At which pressure does the mean nearest-neighbour distance of NaN3 (R-3m) reach 1.5045 Å, within 0.0020 Å? r2SCAN calculations in VASP are used to find out. Runs are restricted to 0, 2.5, 5, 7.5 and 10 GPa, with no intermediate settings possible.

A first calculation at 5 GPa returns 1.4735 Å.

The search moves to 2.5 GPa, because the value is too low and pressure usually brings the atoms closer together. The result there is 1.4861 Å.

A straight line through the last two runs reaches the target at about −1.2 GPa. The nearest available setting is 0 GPa, which gives 1.5045 Å.

The tolerance is met, and the search concludes.